**Finding the pressure that gives TiAl (P4/mmm) a chosen Fermi velocity**

PBEsol calculations in GPAW 26.7.0 are used to find the pressure at which the Fermi velocity of TiAl (P4/mmm) equals 3.767 ×10⁵ m/s to within 0.005 ×10⁵ m/s. Runs are available at 0, 1.5, 3 and 6 GPa and at no other settings.

The search opens with a run at 0 GPa, which gives 3.677 ×10⁵ m/s. With the starting setting at the edge of what is available and its result below the target, the search can only proceed in one direction. It moves to 3 GPa, where the calculation returns 3.725 ×10⁵ m/s. A straight line through the last two runs reaches the target at about 5.6 GPa. The nearest available setting is 6 GPa, which gives 3.769 ×10⁵ m/s. The result is close enough to the target of 3.767 ×10⁵ m/s, and no further runs are needed.